**Searching films with (110) faces for a chosen electron affinity**

Here we have 10 films with (110) faces. We want one whose electron affinity is 4.483 eV, give or take 0.100 eV. The runs use PBE in GPAW, one candidate at a time. We already have the mean nearest-neighbour distance for all candidates from earlier calculations. They are listed below.

| candidate | crystal structure | film | mean nearest-neighbour distance (Å) |
|---|---|---|---|
| BaSrO2(110) | P4/mmm | 8.2 Å | 2.602 |
| PbSe(110) | rock salt | 13.2 Å | 2.900 |
| NaBr(110) | rock salt | 4.3 Å | 2.806 |
| BN(110) | zinc blende | 9.0 Å | 1.526 |
| CdSe(110) | zinc blende | 10.9 Å | 2.635 |
| Cs2ScInF6(110) | Fm-3m | 13.4 Å | 2.274 |
| BaTe(110) | rock salt | 7.5 Å | 3.478 |
| BSb(110) | zinc blende | 9.3 Å | 2.243 |
| HfSnO4(110) | I4_1md | 7.3 Å | 2.021 |
| CsI(110) | – | 10 Å, Cs at the surface | 4.001 |

For films with (110) faces, earlier results link mean nearest-neighbour distance and electron affinity. Where the mean nearest-neighbour distance is larger, the electron affinity is mostly smaller. This helps us pick candidates.

We begin with BaSrO2(110) and obtain 1.197 eV.

Too low. We need a smaller mean nearest-neighbour distance, so we take HfSnO4(110) (2.021 Å). It gives 5.473 eV.

Linear estimate puts the mean nearest-neighbour distance at about 2.156 Å, so BSb(110) (2.243 Å) is next. It gives 4.558 eV.

It is within the tolerance, so the search ends with this crystal.